**Matching a target in-plane stress in VInB2O6 (R-3) by varying the biaxial strain in the (0001) plane**

The task is set for VInB2O6 (R-3). At which biaxial strain in the (0001) plane does its in-plane stress come to 7.970 GPa, within 0.800 GPa? Calculations with PBE in VASP are used to answer this. Only the settings -2.4, -1.2, +1.2 and +2.4 % are available for runs.

First, +1.2 % is tried. It gives 4.098 GPa.

The present value is too low. The side to search is set by a known relation: more stretching needs more tensile stress. Accordingly +2.4 % is used. It yields 8.005 GPa.

The target of 7.970 GPa is therefore reached within the tolerance. The search stops here.

Interpolated between runs, the exact value 7.970 GPa would lie at about +2.39 %.